Finding the strain along [0001] under uniaxial stress that gives Ga2SbAs (R3m) the wanted density

We looked for the strain along [0001] under uniaxial stress at which the density of Ga2SbAs (R3m) comes to 5.407 g/cm³, give or take 0.008 g/cm³. All runs were done with PBEsol in the unnamed plane-wave code. Runs exist for 0, +1.5, +3 and +4.5 % and for no other settings.

A first calculation at 0 % comes out at 5.455 g/cm³. The value so far is too high. Since stretching a crystal usually lowers its density, the next setting to try is +3 %, which gives 5.355 g/cm³. Going by a straight line through the last two runs, the target should be at about +1.4 %. Running at the nearest setting, +1.5 %, gives 5.405 g/cm³. This lands within the tolerance around the target of 5.407 g/cm³, so no further runs are needed.